In this search, the setting that changes is the pressure, and the goal is a change in volume per atom of −2.27 % for TiNi2Sn (Heusler), within 0.20 %. All runs use PET-OMAD-S in UPET. It helps to keep in mind that the calculations cover just 2, 4, 6 and 8 GPa, and nothing beyond these settings.

We begin at 2 GPa, which gives −1.21 %. The first run already used a setting at one end of the available range, and its result came out too high. That leaves only settings on one side to try, so the next run uses 4 GPa. It gives −2.35 %. This is close enough to the target of −2.27 %, so the search stops after two runs.